## Which of the crystals that contain silicon comes closest to the target band gap

We set out to find which of 11 crystals that contain silicon has a band gap of 5.164 eV, within 0.200 eV, calculating the band gap with LAK in VASP for one candidate at a time. All calculations start from structures that had previously been relaxed with PBE. Below, each candidate appears with its mean atomic mass, which was available from the outset.

| candidate | structure | mean atomic mass (u) |
|---|---|---|
| Nb3Si | I-4 | 76.70 |
| Si3GeO8 | P3 | 23.74 |
| Si3N4 | P6_3/m | 20.04 |
| SiGe3 | P6_3mc | 61.49 |
| SnSiO4 | P2_1 | 35.13 |
| PdPtSi2 | Pmc2_1 | 89.42 |
| Ti3Pt3Si2Ge | P-6 | 95.29 |
| Si3Ge3N8 | P-6 | 29.59 |
| NiSi2 | fluorite | 38.29 |
| MgZnSiGeO6 | R3 | 28.64 |
| PdPtIr2Si4 | Pm | 99.78 |

For crystals that contain silicon, previous results indicate that the band gap tends to be smaller where the mean atomic mass is higher, and the choice of the next candidate followed this trend.

We began with Si3Ge3N8 and obtained a band gap of 3.793 eV.

With the value below the target, we moved to Si3N4, whose mean atomic mass of 20.04 u is lower, and found 5.337 eV.

With this result the sought crystal had been found, and no further candidates were examined.